Among 11 crystals with the antifluorite structure, I searched for one whose maximum zone-centre phonon frequency without LO shift equals 72.1 cm⁻¹ to within 7.0 cm⁻¹, using SevenNet-l3i5 calculations in SevenNet, one candidate at a time.

Each candidate's mean nearest-neighbour distance was already available from earlier calculations. I list them here.

```
candidate,mean nearest-neighbour distance (Å)
Al2Mo,2.65
Mg2Si,2.75
Li2O,2.01
Ba2Si,3.50
Pt2Si,2.49
Ti2Ni,2.52
Li2Se,2.62
Ta2Ni,2.55
Na2Se,2.96
Ni2Si,2.30
V2Ni,2.40
```

In earlier results for crystals with the antifluorite structure, the ones whose mean nearest-neighbour distance is larger mostly have a maximum zone-centre phonon frequency without LO shift that is lower. This trend, which I apply only within crystals with the antifluorite structure, guided the choice.

1. The maximum zone-centre phonon frequency without LO shift of Ni2Si, the first candidate, is 335.4 cm⁻¹.
2. To bring the result down, I turned to Ba2Si, which has a larger mean nearest-neighbour distance of 3.50 Å. Its result is 71.2 cm⁻¹.

The search therefore ends here, with this crystal as the one sought.